# In (I4/mmm): finding the strain along [001] under uniaxial stress that gives the wanted mean nearest-neighbour distance

We calculate the mean nearest-neighbour distance of In (I4/mmm) with r2SCAN in VASP 6.6.1 at several values of the strain along [001] under uniaxial stress, and stop when it reaches 3.230 Å within 0.002 Å. At present the workflow accepts just the settings 0, +1, +2 and +3 %.

We begin with a run at +3 %, which gives 3.211 Å. At the outermost setting the first run gives a value that is too low. The remaining candidates all lie on one side, and the next run, with +2 %, gives 3.221 Å. A linear estimate from the last two runs puts the target near +1.1 %. We run the nearest available setting, +1 %, and get 3.231 Å. The result matches 3.230 Å within the tolerance, and the search stops after three runs.